We want the biaxial strain in the (001) plane at which AlGaCu2O4 (Pnnm) has a band gap of 2.7 eV, to within 0.1 eV, and we find it with TASK calculations in GPAW. Before these calculations, the structures had been relaxed with PBEsol. Results can be obtained for -4.5, -3, -1.5 and 0 % and nothing in between.

To begin with, a run at 0 % gives 2.3 eV. The opening run sat at one end of the range of settings, and its value was too low. With only one direction left to explore, we move to −3 %, which produces 2.5 eV. The result moved toward the target without reaching it. A run further on, at −4.5 %, gives 2.7 eV. That is close enough, and the search ends.

The following table gathers the runs from start to finish, in the order they were made.

| strain (%) | band gap (eV) |
|---|---|
| 0 | 2.3 |
| −3 | 2.5 |
| −4.5 | 2.7 |